The biaxial strain in the (110) plane is sought at which the volume per atom of CuPN2 (I-42d) comes to 9.30 Å³, to within 0.01 Å³. Runs use r2SCAN with the unnamed code. The answer is limited to the computed settings, which are -2.4, -1.6, -0.8 and 0 %.

Starting at 0 %, the run gives 9.56 Å³. The current result is too high, and stretching a crystal usually gives it more volume. The search therefore moves to -0.8 %. This gives 9.47 Å³. A linear estimate through the last two points gives about -2.31 %, so the next run is at -2.4 %. It yields 9.30 Å³. This satisfies the tolerance. No more settings are tried.